### Which of the films that contain titanium has the wanted density of states near the Fermi level?

Exercise: which of 10 films that contain titanium has a density of states near the Fermi level of 1.50 states/eV per atom, within 0.04 states/eV per atom? The density of states near the Fermi level is calculated with PBEsol in VASP, one candidate at a time. Earlier calculations give the mean nearest-neighbour distance of each candidate. They are listed below.

\begin{tabular}{lrrr}
\hline
candidate & crystal structure & film & mean nearest-neighbour distance (Å) \\
\hline
TiTaCoRu(110) & P4mm & 8.6 Å & 2.5300 \\
HfTiN2(11-20) & P-6m2 & 7.6 Å & 2.0633 \\
TiWSi4(110) & F222 & 8.1 Å & 2.4763 \\
ZrTi(111) & – & 10 Å, Ti at the surface & 2.8782 \\
TiNi(010) & – & 10 Å, Ni at the surface & 2.4342 \\
HfTiAg(100) & I4mm & 4.6 Å & 2.7364 \\
TiAlN2(11-20) & P3m1 & 9.5 Å & 1.8782 \\
HfTiN(100) & Pmn2\_1 & 6.2 Å & 2.0227 \\
TiNiSi(100) & Pnma & 9.1 Å & 2.3556 \\
Ti5Al2Ge8(010) & – & 11 Å, Al at the surface & 2.5876 \\
\hline
\end{tabular}

Among films that contain titanium, a larger mean nearest-neighbour distance mostly goes with a higher density of states near the Fermi level. This is known from earlier results, and it guides our choice.

Start with TiWSi4(110). Its density of states near the Fermi level is 0.50 states/eV per atom. The value falls short of the target. Next is ZrTi(111), with a larger mean nearest-neighbour distance, namely 2.8782 Å. The calculation gives 1.61 states/eV per atom. Draw a straight line through the last two points. It meets the target near a mean nearest-neighbour distance of 2.8384 Å. The closest remaining candidate is HfTiAg(100) (2.7364 Å). The result is 1.47 states/eV per atom. The search ends here, since this crystal is the one we looked for.